# Finding the strain along [010] under uniaxial stress that gives GaInSeS2 (Cmc2_1) a target band gap

Which strain along [010] under uniaxial stress gives GaInSeS2 (Cmc2_1) a band gap of 1.14 eV, within 0.01 eV? We address this with LDA calculations in CP2K. Calculations are available only at -2.25, -1.5, -0.75 and 0 %.

We begin with 0 %, which gives 1.23 eV.

The opening run, at an extreme setting, returns too high a value. This leaves settings on one side only. With -1.5 %, the result is 1.17 eV.

A straight line through the last two runs reaches the target near -2.25 %. The nearest available setting is -2.25 %. It gives 1.14 eV.

With this result inside the tolerance, the search stops.